**PtSnS (P2_13): finding the shear strain between [110] and [001] for a given minimum direct gap**

Question: at which shear strain between [110] and [001] does the minimum direct gap of PtSnS (P2_13) reach 0.944 eV, within 0.005 eV? Calculations with LDA in SIESTA answer it. Before these calculations, the structures were relaxed with PBEsol. Runs can be made only at 0, +1.12, +2.25 and +3.38 %. Settings in between cannot be run.

Start at 0 %. Result: 0.973 eV. The first run used a setting at one end of the range. Its result was too high. Only settings on one side remain. The next run uses +2.25 % and gives 0.920 eV. By a linear estimate the target lies near +1.2 %. The nearest setting available is +1.12 %. Result: 0.944 eV. The tolerance is met. The search stops here.